The biaxial strain in the (001) plane is sought at which Sr3ZrTi2O9 (P4/mmm) has a density of 5.3 g/cm³ within 0.1 g/cm³. Each run is a PBE calculation in VASP 6.6.1. The accessible settings are limited to -3, -1.5, 0, +1.5 and +3 %.

At 0 %, the first result is 5.0 g/cm³.

So far the value is too low, and stretching a crystal usually lowers its density. This points to -3 %, which gives 5.3 g/cm³. This meets the target within the tolerance, and no further runs are needed.